Using PBE in VASP, I went through 12 crystals of space group R-3 that contain fluorine one at a time to find one with a maximum zone-centre phonon frequency without LO shift of 646.1 cm⁻¹, allowing 4.0 cm⁻¹. Values of mean nearest-neighbour distance for all candidates were available from earlier calculations, as follows:

```
candidate,mean nearest-neighbour distance (Å)
AlGaF6,1.8391
CdPtF6,2.0065
CsSbF6,2.0822
CaPdF6,1.9798
LiPF6,1.6902
CaPtF6,2.0049
CaSnF6,2.0346
KAsF6,1.9242
BaSnF6,2.0808
CsBiF6,2.1844
ZnPtF6,1.9820
CdSnF6,2.0370
```

Earlier results for crystals of space group R-3 that contain fluorine showed that those with a larger mean nearest-neighbour distance mostly had a lower maximum zone-centre phonon frequency without LO shift, so I used that to guide the choice. I started with CaPtF6, which gave 595.8 cm⁻¹. The result was below the target, so the next candidate needed a smaller mean nearest-neighbour distance. I chose KAsF6 (1.9242 Å), which gave 641.1 cm⁻¹. Too low, so I moved to a smaller mean nearest-neighbour distance and tried AlGaF6, whose mean nearest-neighbour distance is 1.8391 Å. The result was 652.4 cm⁻¹. No untried candidate had a mean nearest-neighbour distance between 1.8391 Å and 1.9242 Å, which is where the results and the search rule placed the crystal we were after. I closed the search at that point. The closest value came from KAsF6, at 641.1 cm⁻¹.